# Searching among crystals of space group P6_3mc for a target formation energy

Among 9 crystals of space group P6_3mc, we look for a formation energy of -1.08 eV/atom, allowing a tolerance of 0.05 eV/atom. The formation energy is computed with MS-B86bl in VASP 6.6.1, one candidate at a time. The table below lists the mean nearest-neighbour distance of the candidates, as obtained in earlier calculations.

```
candidate  mean nearest-neighbour distance (Å)
YAlCO                                    2.011
HfNiGe                                   2.480
YScCO                                    2.188
YInCO                                    2.244
YGaCO                                    2.073
ZrNiGe                                   2.495
NbNiGe                                   2.466
TaNiGe                                   2.463
MgAuAs                                   2.699
```

In crystals of space group P6_3mc, as earlier results show, those with a larger mean nearest-neighbour distance mostly also have a higher formation energy. The search is directed accordingly. The first candidate is YScCO, with a formation energy of -1.81 eV/atom. With the result below the target, we continue with HfNiGe, whose mean nearest-neighbour distance is larger at 2.480 Å. It gives -0.79 eV/atom. A linear estimate from the last two results places the target near a mean nearest-neighbour distance of 2.397 Å. The closest remaining candidate is TaNiGe (2.463 Å), which yields -0.40 eV/atom. Against the expected trend, TaNiGe moves the result away from the target, which shows that the mean nearest-neighbour distance is not all that counts. We continue the search. Since the result is too high, the next candidate should have a smaller mean nearest-neighbour distance. We choose YInCO, with 2.244 Å, and obtain -1.11 eV/atom. No further crystals need to be examined, since this one meets the target within the tolerance.